### Which of the films with (101) faces that contain tellurium has the wanted electron affinity

Here the question is which of 10 films with (101) faces that contain tellurium gives an electron affinity of 4.0 eV. A deviation of 0.1 eV is allowed. The electron affinity is calculated candidate by candidate, using PBEsol in VASP 6.6.1.

The band gap of every candidate is known from earlier calculations. Here they are.

| candidate | crystal structure | film | band gap (eV) |
|---|---|---|---|
| LaBiTeO2(101) | – | 8 Å, La at the surface | 1.20 |
| RbIn3Au2Te6(101) | – | 8 Å, Au at the surface | 1.18 |
| InTlTe2(101) | I4/mcm | 8.1 Å | 0.82 |
| TeO2(101) | P4_32_12 | 8.1 Å | 2.29 |
| BiAsTeO2(101) | – | 8 Å, As at the surface | 0.74 |
| KAlTe2(101) | I4/mcm | 8.0 Å | 1.97 |
| LaSbTe(101) | P4/nmm | 7.9 Å | 0.24 |
| Bi2TeO2(101) | – | 8 Å, Bi at the surface | 0.95 |
| RbK2In3Te6(101) | – | 8 Å, K at the surface | 1.36 |
| RbInTe2(101) | – | 8 Å, Rb at the surface | 1.35 |

The choice is guided by earlier results. In films with (101) faces that contain tellurium, the band gap and the electron affinity mostly move in opposite directions. A larger band gap points to a smaller electron affinity. The search begins with RbInTe2(101). The electron affinity is 3.3 eV. The result is below the target. A crystal with a smaller band gap is needed. Bi2TeO2(101) has a band gap of 0.95 eV, and it gives 3.2 eV. Against the rule of thumb, Bi2TeO2(101) moved the result away from the target. The band gap is not the only factor. The search continues. To raise the result, we choose a crystal with a smaller band gap, LaSbTe(101) at 0.24 eV, which gives 4.7 eV. A straight line through the last two results puts the target at a band gap of about 0.57 eV. Among the crystals left, BiAsTeO2(101) comes nearest, at 0.74 eV. It gives 4.6 eV. The value is too high. The next crystal, InTlTe2(101), has a larger band gap: 0.82 eV. It gives 4.0 eV. This crystal meets the target of 4.0 eV. The search is complete.